Which biaxial strain in its plane gives As4Se3S3 (single layer) a minimum direct gap of 1.05 eV, within 0.01 eV? Calculations with PBE+D4, carried out in VASP, settle this. All calculations start from structures that had been relaxed with PBE. No settings other than -1, 0, +1 and +2 % can be run.

The first setting tried is −1 %. It gives 1.11 eV.

The first run used an extreme setting, and its value was too high. Only settings on one side therefore remain. The next run uses +1 %. It gives 1.05 eV.

With this value the target is reached within the tolerance. The search is complete.